The aim is to find the biaxial strain in the (010) plane at which the density of MoB (Cmcm) reaches 8.334 g/cm³, within 0.007 g/cm³. Calculations with LAK in VASP 6.6.1 are used to answer this. Runs can be carried out at -0.5, 0, +0.5 and +1 %, and at no other settings.

Starting at 0 %, the calculation returns 8.383 g/cm³. As the result is too high and stretching a crystal usually lowers its density, the search moves to +1 %. That run gives 8.284 g/cm³. A straight line through the last two runs reaches the target at about +0.49 %. The nearest available setting is +0.5 %, which gives 8.334 g/cm³. In total three runs were needed, as this result falls within the tolerance.